This search varies the biaxial strain in the (100) plane for Si2SnO6 (C222). The target volume per atom is 16.38 Å³, within 0.06 Å³. Each run is a calculation with PBE in VASP 6.6.1. The choice of setting is limited to -1.5, 0, +1.5 and +3 %.

Run 1 is at 0 %. It gives 16.56 Å³. Result so far: too high. From physics, stretching a crystal usually gives it more volume. The search therefore continues with -1.5 %, which gives 16.27 Å³. The search ends without a match. The target 16.38 Å³ lies between the results for -1.5 % and 0 %. These are neighbouring settings. Both results miss the tolerance. Setting -1.5 % comes closest, at 16.27 Å³. Linear interpolation gives about -0.9 %.